# Dependence of the volume per atom of WMoTe2S2 (P-6m2) on biaxial strain in the (10-10) plane

To locate the biaxial strain in the (10-10) plane that brings the volume per atom of WMoTe2S2 (P-6m2) to 21.74 Å³ (tolerance 0.04 Å³), we carried out a series of rev-vdW-DF2 calculations with Quantum ESPRESSO 7.5. Calculations are available only at the following settings: -0.8, 0, +0.8 and +1.6 %.

The first setting, 0 %, gives a value of 21.48 Å³. It is known that stretching a crystal usually gives it more volume. As the value so far was too low, the search moved to +0.8 %, where the result was 21.76 Å³.

This agrees with the target of 21.74 Å³ within the tolerance, and the search ends after two runs. Interpolated between the runs, exactly 21.74 Å³ would be attained at roughly +0.743 %.